### The minimum direct gap of crystals that contain gallium and a search for a target value

We have 12 crystals that contain gallium to choose from. We want one with a minimum direct gap of 0.63 eV, give or take 0.10 eV. Each candidate is calculated in turn with AM05 in Quantum ESPRESSO. The crystal structures were relaxed beforehand with a different method, PBE.

For each candidate we already know the mean atomic mass. The table lists it.

```
candidate    structure  mean atomic mass (u)
Sc2GaInN4         Pmm2                 41.31
GaInAsP     I2_12_12_1                 72.61
GaTlTeSe          Fmmm                120.17
YGa2N3            P3m1                 45.06
Ga4As3P            R3m                 66.83
Sc2AlGa3N6          Cm                 34.18
ScAlGa2O6           R3                 30.74
GaBPN              R3m                 31.38
GaAl3N4           P3m1                 25.84
AlGa3As3P         Amm2                 61.49
ScGaIn2O6           R3                 44.03
Sc3GaN4          P-6m2                 32.58
```

We can lean on earlier results for crystals that contain gallium. In those, crystals with a higher mean atomic mass mostly had a smaller minimum direct gap. The choice follows this trend.

1. We begin with ScGaIn2O6 and get 2.30 eV.
2. We are above the target. So we look for a higher mean atomic mass. GaInAsP, at 72.61 u, gives 0.25 eV.
3. A linear estimate through the last two points gives a mean atomic mass of about 67.31 u. Among the remaining crystals, Ga4As3P is nearest (66.83 u). We get 0.36 eV.
4. From the last two results, a straight line points to a mean atomic mass of roughly 52.64 u. We take YGa2N3, with 45.06 u, as the closest. It gives 1.28 eV.
5. A straight line through the last two results puts the target at a mean atomic mass of about 60.44 u. Of the crystals left, AlGa3As3P comes nearest, at 61.49 u. It gives 0.63 eV.

So the search ends here, after five runs. This is the crystal we wanted.